We want the density of RuO2 (rutile) to come to 7.042 g/cm³, within 0.020 g/cm³, and ask which pressure achieves this. The answer comes from GFN1-xTB calculations in tblite 0.8.0. The choice is restricted to 0, 3, 6 and 9 GPa, since these are the only settings at which a run can be made.

The first run, at 3 GPa, gives 7.092 g/cm³. So far the value is too high. Physics gives a clear hint here: pressure raises the density. Following that hint, we move to 0 GPa and obtain 6.973 g/cm³. The search ends without a match. Of the two neighbouring settings 0 GPa and 3 GPa, whose results enclose 7.042 g/cm³, 3 GPa comes closest with 7.092 g/cm³, though still outside the tolerance. If we draw a straight line between the two results, it meets the target at about 1.7 GPa.